Finding the biaxial strain in the (001) plane that gives InSb (rock salt) the wanted maximum zone-centre phonon frequency without LO shift

For InSb (rock salt), we search for the biaxial strain in the (001) plane that gives a maximum zone-centre phonon frequency without LO shift of 60.75 cm⁻¹, within 1.00 cm⁻¹. Each run uses SevenNet-l3i5 in SevenNet 0.13.0. Only 0, +0.5, +1 and +1.5 % are available as settings for the runs.

At 0 %, the first calculation yields 38.74 cm⁻¹. We begin at the edge of the range and get a value that is too low. This leaves one direction open, so we continue with +1 % and obtain 53.82 cm⁻¹. A straight line through the last two runs reaches the target at about +1.46 %. The nearest available setting is +1.5 %, which gives 60.57 cm⁻¹. This lies within the tolerance, so the search stops here after three runs.